One at a time, candidates from 15 crystals that contain germanium are calculated with LDA in CP2K, until one shows a mean nearest-neighbour distance of 2.1435 Å within 0.0300 Å. Below, each candidate is listed with its mean atomic mass, which is known beforehand.

| candidate | structure | mean atomic mass (u) |
|---|---|---|
| Si2Ge3Sn2C | Cmm2 | 65.4 |
| Si4Ge11Sn | Pm | 64.4 |
| Si3Ge4Sn3 | Cm | 73.1 |
| GeC | P6_3mc | 42.3 |
| Ge2CO6 | C2 | 28.1 |
| SiGe9Sn2 | Cm | 76.6 |
| Si5Ge3PbC3 | Cm | 50.1 |
| Zn3SiGe2N6 | C2/m | 37.8 |
| Sc2GeTe2Se2 | R3m | 82.2 |
| Ge3SnO8 | C2/m | 38.7 |
| Si3Ge2PbC2 | P3m1 | 57.6 |
| Ni3Si2Ge | Pm | 50.8 |
| VGaGe2 | R3m | 66.5 |
| Si5GeC4 | P3m1 | 26.1 |
| SiGe2Pb | Pmm2 | 95.1 |

Earlier results for crystals that contain germanium show that those with a higher mean atomic mass mostly have a larger mean nearest-neighbour distance. This guides the choice of the next candidate.

The search starts with Zn3SiGe2N6, whose mean nearest-neighbour distance comes out as 1.9925 Å. Since the value is too low, the search turns to a higher mean atomic mass, choosing Si5Ge3PbC3 (50.1 u). It gives 2.0401 Å. Joining the last two results with a straight line points to a mean atomic mass of roughly 76.8 u. Of those left, SiGe9Sn2, at 76.6 u, is nearest. It gives 2.4281 Å. By a linear estimate from the last two results, the target lies near a mean atomic mass of 57.2 u. The closest remaining candidate is Si3Ge2PbC2 (57.6 u), which gives 2.1267 Å. This is the crystal the search was looking for, found after four runs.